### Search over pressure for a target change in volume per atom in Al2SbP (R3m)

The aim here is to find the pressure at which Al2SbP (R3m) has a change in volume per atom of −9.07 %, within 0.30 %. The change in volume per atom was calculated with r2SCAN in VASP. The setting can take only the values 2, 4, 6 and 8 GPa, and no other values were available for the calculations.

Starting at 4 GPa, we obtain −5.11 %. The result is too high, but with only one point the direction of change is unknown. A second run at 8 GPa gives −9.15 %. The result falls within the tolerance, which completes the search after two runs.